Below, 11 crystals that contain lead are examined one at a time until one has a maximum atomic spin moment within 0.2 μB of 2.8 μB. Each maximum atomic spin moment is calculated with PBE+U in VASP.

The table below lists the volume per atom of each candidate, taken from earlier calculations.

| candidate | structure | volume per atom (Å³) |
|---|---|---|
| Nb2CoPb3O9 | Cm | 14.2 |
| Mn6PbO8 | Fm-3m | 15.8 |
| HfCr4Pb5O15 | Cmm2 | 13.1 |
| Hf2V2Pb4O13 | Imm2 | 14.1 |
| RbMnPbF7 | Cmcm | 16.4 |
| V2MnPb3O9 | Cmcm | 13.8 |
| Fe3Ag2Pb2O6 | C2/m | 16.9 |
| Sr2EuCu8Pb3 | Pnnm | 21.4 |
| NbVPbO6 | R3 | 13.8 |
| Mn4Pb2O9F2 | C2/m | 12.0 |
| V6SnPb2O18 | R3m | 13.2 |

We rely on a trend seen in earlier results for crystals that contain lead. Those with a larger volume per atom mostly have a larger maximum atomic spin moment. For the first candidate, Sr2EuCu8Pb3, the maximum atomic spin moment comes out as 6.7 μB. Since the result exceeds the target, the next choice is Fe3Ag2Pb2O6, whose volume per atom of 16.9 Å³ is smaller. It yields 3.6 μB. A linear estimate from the last two results points to a volume per atom of about 15.7 Å³. The closest candidate left is Mn6PbO8, at 15.8 Å³. It gives 4.3 μB. This did not go as the rule of thumb suggested: Mn6PbO8 is further from the target. The volume per atom is only part of the picture, so we continue. Since the result exceeds the target, the next choice is Hf2V2Pb4O13, whose volume per atom of 14.1 Å³ is smaller. It yields 0.0 μB. A straight line through the two latest results meets the target at a volume per atom of about 15.2 Å³, so the next candidate is Nb2CoPb3O9, at 14.2 Å³. It yields 2.7 μB. This crystal meets the target of 2.8 μB, and the search stops after five runs.